## Control of density of states near the Fermi level in Pd (fcc) by pressure

The aim is to find the pressure at which Pd (fcc) has a density of states near the Fermi level of 2.27 states/eV per atom, within 0.01 states/eV per atom. The density of states near the Fermi level is calculated with PBE in Quantum ESPRESSO 7.5. Calculations are available only at 0, 5, 10, 15 and 20 GPa.

A first calculation at 20 GPa gives 2.04 states/eV per atom. The value from the first run, at the end of the range, is too low. The search therefore continues on the one remaining side with 15 GPa, which yields 2.09 states/eV per atom.

A linear estimate from the last two runs places the target near −3.0 GPa. The closest setting that can be run is 0 GPa, and it gives 2.26 states/eV per atom. The target value 2.27 states/eV per atom is reached within the tolerance, which ends the search.